The aim was to find the pressure at which the phonon-limited electron mobility at 300 K of SnO2 (rutile) reached 323.47 cm²/(V s), within 2.00 cm²/(V s). This was answered with PBEsol calculations in Quantum ESPRESSO 7.5. Mobilities combine HSE06 bands (VASP) with GGA electron–phonon couplings (Quantum ESPRESSO). No runs were possible between or beyond the listed settings, which were 0, 1.5, 3 and 6 GPa.

A first run at 0 GPa gave 345.34 cm²/(V s). After the first run at an extreme setting gave a value that was too high, the search was limited to settings on one side. The result for 3 GPa was 324.39 cm²/(V s). With this the target was reached within the tolerance. The search took two runs in total.